### Selecting from crystals of space group C2 by Debye temperature

This section searches 11 crystals of space group C2 for a Debye temperature of 733.6 K, with a tolerance of 30.0 K. We compute the Debye temperature of one candidate after another with PET-MAD-S 1.6 in UPET. For every candidate the mean atomic mass is already known. The table gives it.

<table>
<tr><th>candidate</th><th>mean atomic mass (u)</th></tr>
<tr><td>Ge3SnF8</td><td>40.72</td></tr>
<tr><td>Ta4Ru3Os</td><td>152.16</td></tr>
<tr><td>Sc4ZnCdSe8</td><td>70.67</td></tr>
<tr><td>Si3Ge3N8</td><td>29.59</td></tr>
<tr><td>HfSi3Pb2N8</td><td>56.37</td></tr>
<tr><td>Si5Ge2C3</td><td>32.17</td></tr>
<tr><td>Si5C7</td><td>18.71</td></tr>
<tr><td>CaAlInTe2S2</td><td>71.60</td></tr>
<tr><td>Ga4P3F3</td><td>42.88</td></tr>
<tr><td>Li2In2SeS3</td><td>52.33</td></tr>
<tr><td>Cd2Si2Sb3P</td><td>84.66</td></tr>
</table>

The choice of the next candidate follows a trend seen in earlier results for crystals of space group C2: a higher mean atomic mass mostly comes with a lower Debye temperature. We begin with Sc4ZnCdSe8, which gives 170.7 K. This result is too low, so we turn to a crystal with a lower mean atomic mass: Si5C7, whose mean atomic mass is 18.71 u. It gives 1193.7 K. A linear estimate from the last two results places the target near a mean atomic mass of 42.08 u. We take Ga4P3F3, the closest of those left at 42.88 u, and obtain 336.5 K. A straight line through the last two results puts the target at a mean atomic mass of about 31.68 u. Among the remaining candidates, Si5Ge2C3 comes nearest (32.17 u), and it gives 719.3 K. Here the result agrees with the target of 733.6 K, which identifies this crystal as the one sought.